**Finding the biaxial strain in the (100) plane that gives ThCN (C2/m) a chosen mean nearest-neighbour distance**

The question is this. At which biaxial strain in the (100) plane does the mean nearest-neighbour distance of ThCN (C2/m) reach 1.990 Å, within 0.001 Å? We answer it with calculations using SevenNet-l3i5 in SevenNet. Not every setting can be computed. The runs are limited to -2, -1, 0, +1 and +2 %.

The first run, at 0 %, gives 1.997 Å. Here the result is too high. Since stretching a crystal usually moves its atoms apart, we can tell where to look rather than guess. The next run uses -2 %, and it yields 1.990 Å. This is within the tolerance of the target, so the search ends after two runs.